Which of 8 crystals with the cubic perovskite structure that contain oxygen has an elastic constant C44 of 155.67 GPa, to within 2.00 GPa? To answer this, the elastic constant C44 is calculated for individual candidates in turn, using optB88-vdW in VASP 6.6.1. For each candidate, the mean nearest-neighbour distance is already known from previous calculations and is listed below.

```
candidate,mean nearest-neighbour distance (Å)
CaTiO3,2.0953
SnPbO3,2.2218
SrTiO3,2.1252
YAlO3,2.0026
PbTiO3,2.1378
HfPbO3,2.2386
PbZrO3,2.2578
BaZrO3,2.2867
```

Previous results for crystals with the cubic perovskite structure that contain oxygen suggest that a larger mean nearest-neighbour distance is mostly accompanied by a lower elastic constant C44. The next candidate is chosen on this basis. Starting with SrTiO3, the calculation yields an elastic constant C44 of 113.72 GPa. With the result too low, a candidate with a smaller mean nearest-neighbour distance is selected, namely YAlO3 at 2.0026 Å. It yields 154.87 GPa. This crystal meets the target of 155.67 GPa within the tolerance and is the one sought.